The aim is to find the biaxial strain in the (001) plane at which RbKIBr (P4/mmm) has a band gap of 3.924 eV, within 0.007 eV. Each run is a PBE calculation in FLEUR. Runs can only be done at 0, +1.2, +2.4 and +3.6 %.

Starting at 0 %, the calculation gives 3.978 eV.

The first run used a setting at one end of the range, and its result was too high. Only settings on one side of it remain. The next run uses +2.4 % and gives 3.878 eV.

A linear estimate from the last two runs points to about +1.3 %. The closest setting on offer is +1.2 %. It gives 3.926 eV.

This is within the tolerance, and the search ends after three runs.